The aim is to find, among 10 films that contain silver, a crystal whose ionisation energy is 6.3 eV, to within 0.1 eV. Candidates are calculated one after the other using PBE+D3(BJ) in VASP. All calculations start from structures that had already been relaxed with PBE.

For each candidate, the band gap is known from earlier calculations:

| candidate | crystal structure | film | band gap (eV) |
|---|---|---|---|
| AgGaS2(110) | I-42d | 4.1 Å | 2.4 |
| AlAgSeS(010) | Cc | 12.5 Å | 1.7 |
| Cs2GaAgCl6(11-20) | P-3m1 | 14.8 Å | 2.3 |
| Ag2S(010) | Cmcm | 14.8 Å | 1.2 |
| BaAgO2(001) | – | 9 Å, Ba at the surface | 0.9 |
| BaMgAg2O4(001) | – | 9 Å, Mg at the surface | 0.6 |
| KAg3Se2(110) | C2/m | 12.7 Å | 1.5 |
| InAgSe2(110) | I-42d | 10.9 Å | 0.9 |
| LaAgSO(100) | P4/nmm | 4.1 Å | 1.4 |
| NaAgO(110) | half-Heusler | 4.0 Å | 0.7 |

As a guide, earlier results show that films that contain silver with a larger band gap mostly have a higher ionisation energy.

1. The first crystal calculated is BaMgAg2O4(001). Its ionisation energy is 5.1 eV.
2. That is below the target. Next comes AlAgSeS(010), with a larger band gap of 1.7 eV, and it gives 5.8 eV.
3. To bring the value up, a crystal with a larger band gap is needed. Cs2GaAgCl6(11-20), with a band gap of 2.3 eV, gives 5.6 eV.
4. Cs2GaAgCl6(11-20) breaks the rule of thumb, moving away from the target. So the band gap is only a rough guide, and the search goes on from here. Since the result is below the target, a crystal with a larger band gap comes next. AgGaS2(110), at 2.4 eV, gives 6.3 eV.

That matches 6.3 eV within the tolerance, so this crystal is the one sought, found after four runs.